### Finding the biaxial strain in the (11-20) plane that gives HfSi2N4 (R3m) a target effective electron mass

I look for the biaxial strain in the (11-20) plane at which the effective electron mass of HfSi2N4 (R3m) comes to 2.53 mₑ, within 0.02 mₑ, using GFN1-xTB in tblite 0.8.0. My calculations cover -3, -2, -1 and 0 % and nothing else.

The first run, at -3 %, gives 2.47 mₑ.

The first run uses the setting at one end of the range and gives a value that is too low. Only settings on one side remain, so -2 % comes next. It gives 2.54 mₑ. This result is within the tolerance, which ends the search after two runs.